This search concerns Li4NbO4 (I4/m). We want the biaxial strain in the (001) plane at which its mean nearest-neighbour distance is 1.9359 Å, within 0.0007 Å. All runs use PBEsol in Quantum ESPRESSO 7.5. Only the settings 0, +0.5, +1 and +1.5 % can be used for the runs.

First we calculate at 0 %. This gives 1.9229 Å.

The value so far is too low. Since stretching a crystal usually moves its atoms apart, we move to +1 %. It gives 1.9315 Å.

We draw a straight line through the last two results. It meets the target at about +1.51 %. We run at +1.5 %, the closest setting we have, and get 1.9363 Å.

This is within the tolerance, so the search ends.

The following table gives each run from the steps above, in the order they were made.

```
strain (%)  mean nearest-neighbour distance (Å)
0                                        1.9229
1                                        1.9315
1.5                                      1.9363
```